# Searching films that contain silicon for a wanted ionisation energy

The question here is which of 9 films that contain silicon reaches an ionisation energy of 5.275 eV, give or take 0.100 eV. We calculated the ionisation energy one candidate at a time, using PBE in GPAW. The structures we used were relaxed beforehand with a different method, LDA.

We start from the band gaps of the candidates, which were calculated before:

| candidate | crystal structure | film | band gap (eV) |
|---|---|---|---|
| HfSiO4(010) | Cmmm | 12.9 Å | 1.7 |
| Si3GeSnC3(11-20) | P3m1 | 6.7 Å | 0.4 |
| Si3N4(0001) | – | 7 Å, N at the surface | 1.9 |
| Si15As2N18(0001) | – | 7 Å, As at the surface | 1.2 |
| Si2N2O(010) | Cmc2_1 | 11.0 Å | 3.3 |
| SiSn(100) | Pmma | 16.6 Å, H-capped | 0.6 |
| Si15Sb2N18(0001) | – | 7 Å, Sb at the surface | 1.6 |
| Si15P2N18(0001) | – | 7 Å, P at the surface | 1.5 |
| SiO2(001) | P4_12_12 | 6.8 Å | 3.8 |

Among films that contain silicon, earlier results show that a higher ionisation energy is mostly found where the band gap is larger. This guided our choice. For Si3N4(0001), our first candidate, we get an ionisation energy of 5.709 eV. This is too high, so next we tried a crystal with a smaller band gap: Si15P2N18(0001), whose band gap is 1.5 eV. It gives 5.796 eV. For Si15P2N18(0001), the result moved away from the target, against the rule of thumb, so the band gap is not all that counts. We carried on with the search. Since the value exceeds the target, the next candidate should have a smaller band gap. The calculation for Si15As2N18(0001), whose band gap is 1.2 eV, gives 5.319 eV. This matches 5.275 eV within the tolerance, so the search is over.